The task is to find the pressure at which Ga3AsP2 (P3m1) has a minimum direct gap of 2.236 eV, to within 0.020 eV, using calculations with HSE06@PBE in GPAW. The crystal structures used here had been relaxed beforehand with PBEsol. The set of possible settings is fixed: runs can be made at 0, 2, 4, 6 and 8 GPa, but not at any other value.

Our first run is at 0 GPa, and it comes out at 2.108 eV. Run one took an extreme setting and fell short. Settings on one side are all that is left. Trying 4 GPa gives 2.306 eV.

Fitting a straight line through the last two runs, we expect the target at about 2.6 GPa, so the next run is at 2 GPa, the nearest possible setting. It gives 2.237 eV. Since the value now falls within the tolerance, no further runs are needed, and the search finishes after three runs.